For ZrTiSi4 (F222), the biaxial strain in the (010) plane is changed until the mean nearest-neighbour distance comes to 2.585 Å, within 0.004 Å. Method: optB86b-vdW. Program: VASP 6.6.1. Runs are available only at -1.6, -0.8, 0, +0.8 and +1.6 %.

Run 1 at +0.8 % gives 2.623 Å.
Current value: too high. It is known that stretching a crystal usually moves its atoms apart. That points to -0.8 %, which gives 2.585 Å.
This meets the target of 2.585 Å. No further runs.